Looking among crystals that contain cerium for one with the wanted formation energy

Which of these 11 crystals that contain cerium has a formation energy of -2.63 eV/atom, within 0.10 eV/atom? To find out, I calculate the formation energy for one candidate at a time with SevenNet-l3i5 in SevenNet 0.13.0. Earlier calculations give the volume per atom for every candidate, as follows:

| candidate | structure | volume per atom (Å³) |
|---|---|---|
| CeNO4 | I4_1/amd | 11.988 |
| CeAuSn | P6_3mc | 25.433 |
| Ce2SiSnO8 | I-4m2 | 14.300 |
| Ce3ZrO8 | Pm-3m | 13.021 |
| CeSnO4 | I4_1/amd | 15.473 |
| CeIr2Si2 | I4/mmm | 17.029 |
| CePdBi | half-Heusler | 27.050 |
| CeGa3Pt | I-4m2 | 19.325 |
| Ce2LuYO6 | P3m1 | 14.453 |
| Ce2TiO6 | P-3m1 | 12.218 |
| BaCeO2F2 | R3m | 16.971 |

What helps here is that, for crystals that contain cerium, earlier results show a larger volume per atom mostly going with a higher formation energy. I picked candidates on that basis. The first candidate was CeSnO4, with a formation energy of -2.34 eV/atom. Too high, so the search moved to a smaller volume per atom. The next candidate, Ce2SiSnO8 with 14.300 Å³, gave -2.70 eV/atom. That matches the target of -2.63 eV/atom within the tolerance, so this is the crystal I was looking for. It took two runs to find it.